For Al3Ga3Bi2Sb3As (Cm), the lattice parameter b depends on the pressure. The search seeks a lattice parameter b of 12.95 Å, within 0.02 Å. The calculations use UPET with PET-MAD-S 1.6. Calculations are available only at 0, 1.5, 3, 4.5 and 6 GPa.

At 0 GPa, the first result is 13.02 Å. So far the value was too high. The search moved to 1.5 GPa because pressure usually shortens the lattice parameters. This run gave 12.90 Å. The search found no setting within the tolerance. The target of 12.95 Å falls between the results for 0 GPa and 1.5 GPa. No setting lies between these two. The best result is that for 1.5 GPa, 12.90 Å. A linear estimate puts the target at about 0.9 GPa.